We look for the pressure that brings the minimum direct gap of InBiTeS2 (Imm2) to 0.727 eV, within 0.040 eV, calculating each setting with LDA in CP2K. All structures used here come from a prior relaxation with PBE. Only the settings 0, 1, 2 and 4 GPa are available, so the search is limited to these values.

Run one is at 0 GPa. It gives 1.263 eV. The value from the first run, made at the extreme setting, is too high. With only one direction left, we take 2 GPa next. The result is 0.704 eV. This meets the target of 0.727 eV within the tolerance. The search is complete.